This brief searches 10 crystals that contain arsenic for a density of 5.024 g/cm³ within 0.100 g/cm³. Candidates are calculated one by one with PET-OMat-S in UPET.

The table gives the known mean atomic mass for every candidate.

| candidate | structure | mean atomic mass (u) |
|---|---|---|
| AlGaIn2As4 | Pm | 78.25 |
| AlInB10As12 | Cm | 47.87 |
| AlGa4As5 | Imm2 | 68.05 |
| MgNiAsCl | P-6m2 | 48.34 |
| B2BiAs | P-4m2 | 76.38 |
| In3As2P | P3m1 | 87.55 |
| Ga2In2AsP3 | Fmm2 | 67.12 |
| Eu2MnCrAs4 | Imm2 | 88.82 |
| Al4SbAs2P | P-42m | 51.31 |
| Mg6SbAsP2 | C2/m | 40.45 |

Earlier results suggest that, within crystals that contain arsenic, the density is mostly higher where the mean atomic mass is higher. This informs the next choice. The search starts with AlGaIn2As4, which gives 4.886 g/cm³. As the value is below the target, In3As2P is chosen next for its higher mean atomic mass of 87.55 u. It yields 5.089 g/cm³. The result is close enough to the target, and the search among crystals stops here.